### NbSi2 (I4/mmm): setting the density of states near the Fermi level by changing the thickness of a film with (001) faces

For NbSi2 (I4/mmm), the thickness of a film with (001) faces is changed until the density of states near the Fermi level is 0.356 states/eV per atom, within 0.005 states/eV per atom. All runs are done with LDA in ABINIT 10.8.3. Only the values 4.1, 8.2, 12.2 and 16.3 Å can be sampled in the calculations.

A first run at 16.3 Å yields 0.323 states/eV per atom. Run one used the outermost setting, and the value came out too low. The remaining settings are all on one side. The search moved to 8.2 Å. This run gave 0.371 states/eV per atom.

The runs at 8.2 Å and 16.3 Å lie on either side of the target. The next setting, 12.2 Å, lies between them and gives 0.358 states/eV per atom. The value is within the tolerance. No further runs are needed. The search took three runs.